Among 13 crystals that contain aluminium, a crystal with a band gap of 3.514 eV (tolerance 0.100 eV) is sought. Each candidate is calculated separately with LDA in VASP. The crystal structures were relaxed beforehand with r2SCAN. Candidates and their known mean atomic mass:

```
candidate,structure,mean atomic mass (u)
NbAlN2,R-3m,37.0
Sc8Al2GaInN12,P-1,31.9
NbAlO4,C2/m,30.6
Al2Ga3N5,Imm2,33.3
AlGa3InP5,R3m,50.6
CrAl,P4/nmm,39.5
Al5Sb2As3,Imm2,60.3
Al2Cu,I4/mcm,39.2
Al2O3,R3m,20.4
ScAlSnPbO6,R3,49.4
Cr2Al,I4/mmm,43.7
Ta2AlCN2,Pm,71.5
AlGaBiAs,P3m1,95.2
```

Among crystals that contain aluminium, a higher mean atomic mass has mostly gone with a smaller band gap in earlier results. The next candidate is chosen on this basis.

Starting with NbAlN2, the calculation yields a band gap of 0.000 eV.

Below target. Selecting a lower mean atomic mass: Al2O3, mean atomic mass 20.4 u, result 4.212 eV.

Linear estimate: target at mean atomic mass ≈ 23.2 u. Nearest remaining candidate: NbAlO4, mean atomic mass 30.6 u. Result: 3.530 eV.

This is the crystal that was looked for. No further candidates are examined.